Calculations with PBEsol in VASP 6.6.1 were used to find the biaxial strain in the (001) plane at which AlGaIn2O6 (Cm) has a density of 6.027 g/cm³, within 0.020 g/cm³. Runs can be performed at -1.6, -0.8, 0, +0.8 and +1.6 %, and at no other setting.

A first calculation at 0 % yielded 6.176 g/cm³. So far the result is too high. It is known that stretching a crystal usually lowers its density. The search therefore moves to +1.6 %. There the value is 6.015 g/cm³. This lies within the tolerance of the target value. No further runs are needed.